## Search among crystals that contain tin for a given band gap

Target: a band gap of 0.960 eV, within 0.100 eV, among 14 crystals that contain tin. Each candidate is calculated in turn with revTPSS in VASP. Structures were relaxed beforehand with PBEsol, not with the method used here. Listed below is the mean atomic mass of each candidate, known beforehand.

\begin{tabular}{lrr}
\hline
candidate & structure & mean atomic mass (u) \\
\hline
SnPbO3 & cubic perovskite & 75 \\
Sr2ZrSnO6 & Fm-3m & 48 \\
GeSnSb4Te8 & Cm & 121 \\
ScPd2Sn & Heusler & 94 \\
CaSnPbCl6 & P312 & 64 \\
WSnO5 & Pm & 55 \\
Ge3Sn & P3m1 & 84 \\
GeSn2Te2Se & P3m1 & 107 \\
SnC & WC type & 65 \\
Li2AgSn2 & I4\_1/amd & 72 \\
GeSn3O8 & Immm & 46 \\
Pt3Sn & Cu3Au type & 176 \\
GeSn3O8 & Pmm2 & 46 \\
Sn2Pb4P2O13 & Imm2 & 64 \\
\hline
\end{tabular}

Previous results for crystals that contain tin indicate that a higher mean atomic mass mostly comes with a smaller band gap. Candidates were chosen with this in mind.

For WSnO5, taken first, the band gap is 0.407 eV.

To bring the result up, GeSn3O8 (Pmm2) is calculated next, with a lower mean atomic mass of 46 u. It gives 1.008 eV.

The target of 0.960 eV is met by this crystal. The search is complete after two runs.